## Screening crystals of space group R-3 by Young's modulus

The task: among 13 crystals of space group R-3, find one with a Young's modulus of 50.41 GPa, within 6.00 GPa. Each candidate takes a SevenNet-0 calculation in SevenNet, run one after another. From earlier calculations we already know the formation energy for each candidate:

```
candidate  formation energy (eV/atom)
SnPb6Te7                      -0.4194
RbAuC2N2                      -0.1707
ZnSiO3                        -2.1588
CdSnO3                        -1.4733
CaMg3Te8                      -0.6762
WMo6                          -0.0110
La2AlRuO6                     -2.6999
MgTiB2O6                      -2.7214
La2AlBiO6                     -2.7271
YAlO3                         -3.2010
La2ScAlO6                     -3.4411
NbCo10Mo                      -0.0640
Zr3Nb3Hg2                      0.0220
```

Among crystals of space group R-3, a higher formation energy mostly goes with a lower Young's modulus, according to earlier results. This helps us choose.

First comes ZnSiO3: 144.25 GPa.

The result is above the target, so we move to a higher formation energy. The crystal Zr3Nb3Hg2, at 0.0220 eV/atom, gives 52.75 GPa.

That matches 50.41 GPa closely enough, and we have found our crystal.